### Biaxial strain in the (0001) plane required for a target in-plane stress in Au5Pd3Sn8 (P-3m1)

The task is to find the biaxial strain in the (0001) plane at which the in-plane stress of Au5Pd3Sn8 (P-3m1) reaches −2.1 GPa, within 0.2 GPa. This is determined by calculations with r2SCAN in VASP 6.6.1. Only the settings -1.5, -0.75, +0.75 and +1.5 % can be run.

A first calculation at +0.75 % yields 1.0 GPa.

So far the value is too high. It is known that more stretching needs more tensile stress. The next setting is therefore −1.5 %, which gives −2.1 GPa. This is within the tolerance, and the search ends.